# A crystal with a set mean nearest-neighbour distance among crystals of space group Cm

One at a time, 11 crystals of space group Cm are calculated with r2SCAN+D4 in the unnamed code until one reaches a mean nearest-neighbour distance of 2.476 Å, within 0.030 Å. The table lists the known mean atomic mass of each candidate.

```
candidate	mean atomic mass (u)
In6Te2SeS3	93
Ga4SbAs3	78
AlGa2InO6	38
ZnBe3TeSe2S	51
GaIn2As2P	80
AlGa3O6	33
Ba4Cu2Se3O3	80
AlGa2Tl3TeSe5	109
Zn2AlAgSO3	43
Al6SbAs3P2	48
Cd3Hg3Te3Se2S	126
```

Within crystals of space group Cm, earlier results indicate that the mean nearest-neighbour distance is mostly larger where the mean atomic mass is higher. This guides which candidate comes next. The first candidate is AlGa2Tl3TeSe5, with a mean nearest-neighbour distance of 2.510 Å. Too high, so the search moves to a lower mean atomic mass and takes In6Te2SeS3 (93 u), which yields 2.625 Å. Against the rule of thumb, In6Te2SeS3 lands further from the target. The mean atomic mass alone does not decide the outcome, and the search continues. A lower mean atomic mass should lower the result, so Ga4SbAs3 (78 u) follows and gives 2.468 Å. This crystal fits the target, and no further candidates are needed.